**Finding a crystal with the right ionisation energy among films with (11-20) faces**

We have 15 films with (11-20) faces and want the one whose ionisation energy is 5.27 eV, within 0.06 eV. Each candidate gets its own LDA calculation in CP2K, one after another. The starting point is a set of structures relaxed with PBEsol, a different method from the one behind these results. Each candidate's band gap is already known from earlier calculations, and the table below lists them:

| candidate | crystal structure | film | band gap (eV) |
|---|---|---|---|
| Y2ScAlO6(11-20) | R-3 | 5.5 Å | 3.599 |
| AlN(11-20) | wurtzite | 9.3 Å | 3.100 |
| Zn3Cd2Se2S3(11-20) | R3m | 4.0 Å | 2.468 |
| Zn2HgTe3(11-20) | P3m1 | 6.6 Å | 1.474 |
| AlGa2N3(11-20) | P3m1 | 9.5 Å | 1.868 |
| VGaC2(11-20) | R3m | 9.9 Å | 0.538 |
| Al4C3(11-20) | R-3m | 8.3 Å | 0.941 |
| ZnGeN2(11-20) | R3m | 8.0 Å | 0.391 |
| MgCdSeS(11-20) | R3m | 8.3 Å | 2.020 |
| Zn3Cd2SeS4(11-20) | R3m | 7.9 Å | 1.812 |
| Si2Ge5C(11-20) | P3m1 | 9.4 Å | 0.319 |
| Pb5TeSe4(11-20) | R-3m | 4.4 Å | 1.348 |
| Zn2Hg3Te4Se(11-20) | R3m | 4.4 Å | 1.831 |
| InTlS2(11-20) | R-3m | 3.8 Å | 1.507 |
| Ga5As4P(11-20) | R3m | 4.0 Å | 1.545 |

So, going by earlier results for films with (11-20) faces, a larger band gap mostly means a higher ionisation energy, and that is how the candidate is chosen.

We start with AlGa2N3(11-20), and its ionisation energy comes out as 6.02 eV. We're above the target, so we pick VGaC2(11-20), whose band gap of 0.538 eV is smaller. That gives 4.71 eV. Following a straight line through the last two results lands at a band gap near 1.107 eV. Al4C3(11-20), at 0.941 eV, is the nearest remaining match, and it gives 4.87 eV. The value is too low. The next choice is therefore Ga5As4P(11-20), which has a larger band gap of 1.545 eV, and its result is 5.34 eV. The linear estimate from the last two results is a band gap of about 1.455 eV. Of those left, Zn2HgTe3(11-20) is nearest, with 1.474 eV, and it comes out at 5.26 eV. That matches the target of 5.27 eV, so this is the crystal the search was after.